For SiGe3Sn4 (P3m1), I searched for the biaxial strain in the (0001) plane that sets its mean nearest-neighbour distance to 2.621 Å, within 0.002 Å, using PET-MAD-S 1.6 in UPET. Only the following settings could be computed: -1.5, 0, +1.5 and +3 %.

My first run, at 0 %, gives 2.640 Å. So far the value was too high. It is well established that stretching a crystal usually moves its atoms apart, so the next setting to try was -1.5 %, and it gave 2.622 Å. That result lies within the tolerance, so two runs were all it took.